**Finding among crystals of four elements a crystal with a given band gap on the k-point mesh**

To find which of 12 crystals of four elements reaches a band gap on the k-point mesh of 2.9 eV within 0.1 eV, the candidates are calculated in turn with PBE+U in VASP. Zero stands for any gap under 0.1 eV. Earlier calculations provide the formation energy for every candidate, as shown in the following table.

```
candidate    structure  formation energy (eV/atom)
Nb2VCoO8          Cmm2                      -2.579
Na2GaNiF7         Imma                      -2.847
YMn3Fe4O12        Immm                      -2.079
Ti4Ni3PbO12       Im-3                      -2.553
MnCd2FeF10      P2_1/c                      -2.621
Rb2TlFeF6        Fm-3m                      -2.725
VMn2FeO6           P-1                      -2.024
LiZrNiO4        Pmc2_1                      -2.417
Li2GaCoF7         Imma                      -2.815
Cs3RbCo2O5        C2/c                      -1.503
CsMnAsO4          Pnma                      -2.023
LiVTl2F6          C2/c                      -2.769
```

For crystals of four elements, earlier results indicate that the band gap on the k-point mesh is mostly smaller where the formation energy is higher. The search uses this to decide which candidate to try.

Starting with MnCd2FeF10, the calculated band gap on the k-point mesh is 2.2 eV. To bring the value up, the next candidate should have a lower formation energy. The choice is Na2GaNiF7, at -2.847 eV/atom, which gives 4.7 eV. By a straight line through the two latest results, the target lies near a formation energy of -2.684 eV/atom. So next is Rb2TlFeF6, at -2.725 eV/atom: 3.0 eV. This value matches 2.9 eV within the tolerance, so this crystal is the one that was looked for.